Objective: find the biaxial strain in the (0001) plane at which the volume per atom of BN (P-6m2) reaches 9.73 Å³, within 0.03 Å³. Method: GFN1-xTB calculations in tblite. The set of permitted settings is 0, +1, +2 and +3 %. Runs outside this set are not possible.

A first calculation at 0 % returns 9.25 Å³. The current value is too low. Since stretching a crystal usually gives it more volume, the next run uses +2 %. It gives 9.58 Å³.

By a linear estimate, the target lies at about +2.9 %. Running at the nearest available setting, +3 %, gives 9.75 Å³. This satisfies the tolerance, so no further runs are needed. Total: three runs.